### Shear strain between [11-20] and [0001] as a control parameter for the mean nearest-neighbour distance of CdS (wurtzite)

The shear strain between [11-20] and [0001] at which the mean nearest-neighbour distance of CdS (wurtzite) reaches 2.507 Å, within 0.001 Å, was determined from Stillinger-Weber calculations performed with LAMMPS 22 Jul 2025. The available settings are restricted to 0, +2.25, +4.5 and +6.75 %.

At 0 %, a value of 2.527 Å was obtained. The first run sat at the edge of the available settings and exceeded the target. The search therefore moved inward to +2.25 %, where the result was 2.518 Å. Linear estimation from the last two runs gives approximately +5.0 %. The calculation was therefore performed at +4.5 %, the nearest setting available, and gave 2.510 Å. As the target had not yet been reached, the setting was moved further to +6.75 %, where 2.503 Å was obtained. The search ends without a suitable setting. The target of 2.507 Å lies between the results for the neighbouring settings +4.5 % and +6.75 %, but neither of them is within the tolerance. The closest result, 2.510 Å, is obtained with +4.5 %. Linear interpolation between the two results places the target at approximately +5.5 %.

For reference, the runs discussed above are tabulated below in the order in which they were made.

\begin{tabular}{lr}
\hline
strain (\%) & mean nearest-neighbour distance (Å) \\
\hline
0 & 2.527 \\
2.25 & 2.518 \\
4.5 & 2.510 \\
6.75 & 2.503 \\
\hline
\end{tabular}